**Setting the elastic constant C13 of Si3Sn (P3m1) by adjusting the biaxial strain in the (0001) plane**

At what biaxial strain in the (0001) plane does Si3Sn (P3m1) reach an elastic constant C13 of 39.9 GPa, to within 0.6 GPa? Calculations with PBEsol in Quantum ESPRESSO answer this. The set of possible runs is fixed: -2.4, -1.6, -0.8 and 0 %.

A first calculation at 0 % yields 32.8 GPa. With the first run at the end of the available range and its result too low, the search can only move one way. Next is -0.8 %, which gives 36.1 GPa. A linear estimate from the last two runs gives about -1.72 %. The nearest setting we can use is -1.6 %, and it yields 40.1 GPa. That is close enough to the target of 39.9 GPa, and the search stops after three runs.